This section reports on a search among 8 crystals that contain sulfur for one with a density of states near the Fermi level of 0.405 states/eV per atom, with a tolerance of 0.010 states/eV per atom. Each candidate is calculated in turn with rSCAN in GPAW. Earlier calculations give the following values of the mean nearest-neighbour distance for the candidates.

| candidate | mean nearest-neighbour distance (Å) |
|---|---|
| Ni2SeS (P3m1) | 2.19 |
| TiS (NiAs type) | 2.47 |
| HfS (NiAs type) | 2.61 |
| LaS (rock salt) | 2.94 |
| YS (rock salt) | 2.76 |
| NaMoS3 (cubic perovskite) | 2.55 |
| NbS (NiAs type) | 2.52 |
| CuS (rock salt) | 2.43 |

Among crystals that contain sulfur, earlier results indicate that a larger mean nearest-neighbour distance mostly goes with a lower density of states near the Fermi level. The selection of candidates is guided accordingly.

The first candidate is CuS, whose density of states near the Fermi level comes out as 0.518 states/eV per atom. The result lies above the target. Accordingly, NaMoS3 was selected, whose mean nearest-neighbour distance of 2.55 Å is larger. Its calculation yielded 0.505 states/eV per atom. The last result is too high, so a crystal with a larger mean nearest-neighbour distance was taken next: HfS, with a mean nearest-neighbour distance of 2.61 Å. It gave 0.288 states/eV per atom. The search is complete, and it has not produced a match. Taking the results to date and the guiding rule into account, the mean nearest-neighbour distance of the wanted crystal should be between 2.55 Å and 2.61 Å. The untried candidates do not include any with a value in that interval. The closest result obtained was 0.505 states/eV per atom, for NaMoS3.